Screening films that contain germanium for a target density of states near the Fermi level

In this exercise we look among 13 films that contain germanium for one with a density of states near the Fermi level of 0.71 states/eV per atom, within 0.03 states/eV per atom. The density of states near the Fermi level is calculated for one candidate at a time with PBEsol in Quantum ESPRESSO. The following table shows the mean nearest-neighbour distance for each candidate, as obtained in earlier calculations.

```
candidate	crystal structure	film	mean nearest-neighbour distance (Å)
NiPtSiGe(010)	Pmc2_1	11.8 Å	2.3362
TiPt2Ge3(010)	–	12 Å, Ti at the surface	2.4703
AlPt2Ge3(010)	–	12 Å, Al at the surface	2.4667
PdPtGe2(010)	Pmc2_1	12.3 Å	2.4628
YCo2Ge2(100)	I4/mmm	5.9 Å	2.4014
Sc2CuGeN4(11-20)	P-6m2	8.5 Å	1.9156
CoNiSi2Ge2(11-20)	R3m	7.8 Å	2.3409
VGeO4(100)	Cmmm	12.7 Å	1.8278
Ni3Ge2(11-20)	P-6m2	3.9 Å	2.3636
Ca3Co6Ge2As4(101)	–	11 Å, Ge at the surface	2.3614
SiGePbC(11-20)	R3m	5.7 Å	2.0738
Si2GeC(11-20)	P3m1	5.1 Å	1.9884
ScVSi2Ge2(010)	Amm2	3.6 Å	2.4991
```

Among films that contain germanium, earlier results show that the density of states near the Fermi level is mostly higher when the mean nearest-neighbour distance is larger, which gives us a sensible order in which to test the candidates.

As a first candidate we take CoNiSi2Ge2(11-20), which gives 0.42 states/eV per atom.

Because the value is below the target, we look for a larger mean nearest-neighbour distance and take TiPt2Ge3(010) (2.4703 Å). Its result is 0.70 states/eV per atom.

That makes this crystal the one sought, and no further candidates need to be checked.